# Setting the pressure to hit a target volume per atom for Ta (bcc)

The volume per atom of Ta (bcc) should come to 17.83 Å³, within 0.02 Å³. I searched for the pressure that does this, using PET-OMat-S in UPET. The calculations can only be done at 0, 1.5, 3 and 4.5 GPa, so those are the values to pick from.

The first run, at 0 GPa, gave 18.25 Å³. The value is too high. From physics, pressure lowers the volume per atom. So the next run uses 3 GPa. The result is 17.97 Å³. From the last two runs, a linear estimate gives roughly 4.5 GPa. So I ran 4.5 GPa, the nearest setting. That gave 17.83 Å³. This lies within the tolerance of the target. The search took three runs.